Share of Nb replaced by Zr as a control parameter for the mean nearest-neighbour distance of SrNbO3 (cubic perovskite)

Calculations with r2SCAN in the unnamed code are used to locate the share of Nb replaced by Zr at which SrNbO3 (cubic perovskite) has a mean nearest-neighbour distance of 2.1931 Å, within 0.0020 Å. Calculations are available only at 0, 33.3, 66.7 and 100 %.

The first run, at 66.7 %, gives 2.2066 Å. A value above the target after one run leaves the direction open, so the next run is placed at 33.3 %. The result is 2.1920 Å. This satisfies the tolerance around the target 2.1931 Å, and the search concludes after two runs. Interpolation between the runs places the exact value of 2.1931 Å at about 35.8 %.